Runs with PBEsol in GPAW are used to find the strain along [010] under uniaxial stress that brings the volume per atom of Ag3Au3Sn2 (Pmm2) to 18.88 Å³, within 0.01 Å³. Calculations are available only at -1.6, -0.8, 0, +0.8 and +1.6 %.

The first run, at -0.8 %, gives 18.85 Å³. 0 % comes next and gives 18.88 Å³. It was chosen because the value so far is too low and stretching a crystal usually gives it more volume. This is within the tolerance, so the search ends after two runs.